Candidates with a given minimum direct gap from crystals of space group P2_1/m

The target is a minimum direct gap of 1.1 eV, with a tolerance of 0.2 eV, among 10 crystals of space group P2_1/m. Each candidate is calculated in turn with PBEsol in VASP.

Each candidate's formation energy comes from earlier calculations and is shown in the following table.

| candidate | formation energy (eV/atom) |
|---|---|
| Rb2AgAsO4 | -1.3740 |
| NaClO3 | -0.7698 |
| Sc2Si2O7 | -3.2069 |
| HfTiSe4 | -1.1258 |
| Ag3PbP7 | -0.0250 |
| AgBi2S3Cl | -0.4568 |
| TaVO5 | -2.6048 |
| PbTeO3 | -1.1624 |
| BaTeO3 | -2.0312 |
| CsPH2O4 | -1.9513 |

Earlier results for crystals of space group P2_1/m show that those with a higher formation energy mostly have a smaller minimum direct gap. This guides the choice of candidates. For Ag3PbP7, the first candidate, the result is 0.4 eV. The result falls short of the target. Moving to a lower formation energy, the next candidate is AgBi2S3Cl (-0.4568 eV/atom), which gives 1.2 eV. This crystal is the one that was looked for, found after two runs.